### Search over biaxial strain in the (100) plane for a target maximum zone-centre phonon frequency without LO shift in BaTiO3 (P4mm)

Using PBEsol in VASP, the biaxial strain in the (100) plane is varied until the maximum zone-centre phonon frequency without LO shift of BaTiO3 (P4mm) lies within 1 cm⁻¹ of 532 cm⁻¹. Only the settings -1.5, -0.75, 0, +0.75 and +1.5 % were available for the runs.

At 0 %, the first run yields 515 cm⁻¹. A second run at -1.5 % is needed, because the value is too low and one point alone does not show the direction. It gives 504 cm⁻¹. A straight line through the last two runs reaches the target at about +2.32 %. The nearest available setting is +1.5 %, which gives 532 cm⁻¹. This is within the tolerance, and the search ends after three runs.